Our task is to find, among 11 crystals that contain zirconium, a crystal with a maximum zone-centre phonon frequency without LO shift of 453 cm⁻¹, within 10 cm⁻¹. Each candidate is calculated in turn with PET-MAD-S 1.6, using UPET. Before starting, we list the bulk modulus of each candidate, which is known from earlier calculations.

| candidate | bulk modulus (GPa) |
|---|---|
| ZrHf4N5 (I4/mmm) | 225.49 |
| ZrHf2TiN4 (Pmm2) | 220.09 |
| ZrVSi2 (P2_1/m) | 150.53 |
| ZrMo2N3 (P-6m2) | 257.88 |
| ZrHfSiN (R3m) | 163.49 |
| ZrWGe4 (P2) | 129.45 |
| Zr2HfCN2 (Imm2) | 208.23 |
| ZrTaSi2 (Pmmm) | 127.76 |
| ZrHfN2 (R3m) | 183.14 |
| Zr2SnN4 (Imma) | 210.21 |
| Zr3HfSi8 (C222) | 121.61 |

For crystals that contain zirconium, earlier results suggest that the bulk modulus and the maximum zone-centre phonon frequency without LO shift tend to rise together: a higher bulk modulus mostly comes with a higher maximum zone-centre phonon frequency without LO shift. This helps us choose among the candidates.

1. For the first candidate, Zr3HfSi8, the maximum zone-centre phonon frequency without LO shift comes to 353 cm⁻¹.
2. Since the value is too low, the search turns to a higher bulk modulus, choosing ZrVSi2 (150.53 GPa). It gives 449 cm⁻¹.

This crystal thus meets the target of 453 cm⁻¹ within the tolerance, and the search is complete after two runs.